### Target density of SiC (P3m1) and the pressure that yields it

This section determines the pressure that gives SiC (P3m1) a density of 3.292 g/cm³, within 0.010 g/cm³, from PET-MAD-S 1.6 calculations in UPET. The available settings are limited to 0, 5, 10 and 15 GPa.

The first run, at 0 GPa, gives 3.216 g/cm³. We know that pressure raises the density. As the present value is too low, the search continues with 10 GPa and obtains 3.363 g/cm³.

A straight line through the last two runs reaches the target at about 5.2 GPa. The nearest available setting is 5 GPa, which gives 3.292 g/cm³. This lies within the tolerance of the target, and the search ends here.